The task is to find the share of Sb replaced by Au at which the lattice parameter a of Sb (R-3m) reaches 4.282 Å, within 0.003 Å. Calculations with HSE12s in the unnamed plane-wave code answer this. Calculations are available only at 0, 1.85, 3.12 and 6.25 %.

At 0 %, the first run gives 4.314 Å. A value that is too high came from the first run. That run used a setting at the end of the range. The remaining candidates all lie on one side. 1.85 % comes next. The result is 4.289 Å.

The last step brought the value closer but not close enough. The search continues to 3.12 %. The result is 4.273 Å. Between 1.85 % and 3.12 % there is no further setting. Their results enclose the target of 4.282 Å. Neither lies within the tolerance. 1.85 % is closest, with 4.289 Å. The target would be reached at about 2.4 % on a straight line.